This search asks at which pressure AsI3 (R-3) reaches a lattice parameter c of 19.0446 Å, within 0.0900 Å. SevenNet with SevenNet-0+D3(BJ) supplies the values. Only the settings 0, 1, 2 and 4 GPa are available for a run, and the search stays within them.

Starting at 0 GPa, we find 20.7364 Å.
So far the value is too high. We know that pressure usually shortens the lattice parameters. This points to 1 GPa as the next setting, and it yields 20.0629 Å.
A linear estimate gives about 2.5 GPa. Since 2 GPa is the nearest available setting, we run it and get 19.5830 Å.
Drawing a straight line through the last two results, we expect the target at about 3.1 GPa. The closest setting we can use is 4 GPa, which yields 19.0187 Å.
This meets the target of 19.0446 Å within the tolerance, after four runs in total.

The table lists each of these runs in turn, from first to last.

<table>
<tr><th>pressure (GPa)</th><th>c (Å)</th></tr>
<tr><td>0</td><td>20.7364</td></tr>
<tr><td>1</td><td>20.0629</td></tr>
<tr><td>2</td><td>19.5830</td></tr>
<tr><td>4</td><td>19.0187</td></tr>
</table>